**Value of the biaxial strain in the (0001) plane for a chosen density in Cr4AlGaC2 (P-6m2)**

Calculations with PBE in VASP are used to find the biaxial strain in the (0001) plane that brings the density of Cr4AlGaC2 (P-6m2) to 6.06 g/cm³, within 0.01 g/cm³. Calculations are available only at the following settings: -1, -0.5, 0, +0.5 and +1 %.

At 0 %, the first run yields 6.14 g/cm³.

The value so far is too high. Since stretching a crystal usually lowers its density, the next run uses +1 %, which gives 6.06 g/cm³.

This is within the tolerance, which ends the search after two runs.